There are 11 crystals that contain indium to choose from. We look for one with an elastic constant C13 of 115 GPa, within 4 GPa. The elastic constant C13 is calculated with PBE in VASP, one candidate at a time.

The table below lists the formation energy of each candidate from earlier calculations.

\begin{tabular}{lrr}
\hline
candidate & structure & formation energy (eV/atom) \\
\hline
ZnIn2Se4 & I-4 & -0.5982 \\
Sc3InN4 & P4/mmm & -1.3258 \\
NaInS & P4/mmm & -0.4843 \\
NaInSe & P4/mmm & -0.4652 \\
AlInCu2S4 & P-3m1 & -0.5155 \\
In4As3P & I-42m & -0.2376 \\
InBSbP & R3m & 0.1186 \\
MgIn3 & P4/mmm & -0.0389 \\
ScInO3 & R3c & -2.5194 \\
NaInO & P4/mmm & -0.9262 \\
InAgO2 & R-3m & -0.9309 \\
\hline
\end{tabular}

The choice is guided by earlier results for crystals that contain indium. In those, the formation energy and the elastic constant C13 mostly move in opposite directions. A higher formation energy therefore points to a lower elastic constant C13.

The first calculation is for AlInCu2S4. It gives 46 GPa. Too low. We move to a lower formation energy and choose Sc3InN4 (-1.3258 eV/atom). The result is 114 GPa. The result is close enough to the target. This crystal is the answer.